For Zn3CdSe2S2 (R3m), we look for the biaxial strain in the (11-20) plane that gives a density of 4.90 g/cm³ within 0.01 g/cm³, using r2SCAN+D3(BJ) calculations in the unnamed code. We restrict the calculations to the settings -1.2, 0, +1.2 and +2.4 %, since the setup admits no others.

Starting at −1.2 %, we find 5.03 g/cm³. So far the value is too high. We know that stretching a crystal usually lowers its density. The next run therefore uses 0 % and returns 4.96 g/cm³. From a linear estimate through the last two points, the target lies at about +1.0 %. At the nearest setting, +1.2 %, we find 4.90 g/cm³. This is close enough to the target of 4.90 g/cm³, and the protocol ends after three runs.

We collect every run from the steps above in the following table, in the order of execution.

```
strain (%)  density (g/cm³)
−1.2                   5.03
0                      4.96
1.2                    4.90
```